The search concerns 12 crystals of space group P3m1 that contain cobalt. The aim is to find one with a Fermi velocity of 2.90 ×10⁵ m/s ± 0.05 ×10⁵ m/s, calculating the candidates one at a time with PBEsol in the unnamed plane-wave code.

Earlier calculations give the mean nearest-neighbour distance for every candidate. The values are as follows.

\begin{tabular}{lr}
\hline
candidate & mean nearest-neighbour distance (Å) \\
\hline
CoNiCu & 2.4355 \\
NbCo2Cu & 2.4807 \\
TaCo2Cu & 2.4913 \\
CoCu2Ag & 2.5241 \\
CoNiPd & 2.4708 \\
CoCu2Ru & 2.4912 \\
TiCo2Cu & 2.4642 \\
Co2CuW & 2.4824 \\
MnFeCo & 2.3994 \\
CoCuAg & 2.5312 \\
TiCoN2 & 1.8969 \\
FeCoNi & 2.4590 \\
\hline
\end{tabular}

Among crystals of space group P3m1 that contain cobalt, a larger mean nearest-neighbour distance has mostly gone with a higher Fermi velocity in earlier results. The choice of candidates follows this.

1. CoNiPd is calculated first and gives a Fermi velocity of 3.08 ×10⁵ m/s.
2. To bring the value down, a candidate with a smaller mean nearest-neighbour distance is taken: MnFeCo, at 2.3994 Å. The result is 2.91 ×10⁵ m/s.

This crystal fulfils the condition. The search ends after two runs.